Which of these 15 crystals of space group I4_1/amd has a mean nearest-neighbour distance of 2.85 Å, within 0.05 Å? I answered this with PET-OMat-S calculations in UPET 0.3.1, one candidate after another.

I already have the mean atomic mass for all candidates, as follows.

| candidate | mean atomic mass (u) |
|---|---|
| HfNiN2 | 66.30 |
| LuAsO4 | 52.31 |
| Si2C | 22.73 |
| TiNbN2 | 42.20 |
| MoB | 53.38 |
| GdVO4 | 45.36 |
| FeB | 33.33 |
| ScCd2 | 89.93 |
| SiO2 | 20.03 |
| HfCdN2 | 79.73 |
| Mg2AgSn2 | 78.78 |
| ScSn2 | 94.13 |
| LiGaO2 | 27.17 |
| LiTlO2 | 60.83 |
| Al2N | 22.66 |

Earlier results for crystals of space group I4_1/amd show that those with a higher mean atomic mass mostly have a larger mean nearest-neighbour distance. I use this to guide the choice. Starting with Si2C, I obtain a mean nearest-neighbour distance of 1.94 Å. To bring the value up I go to a higher mean atomic mass: Mg2AgSn2 at 78.78 u gives 2.87 Å. So this is the one, found after two runs.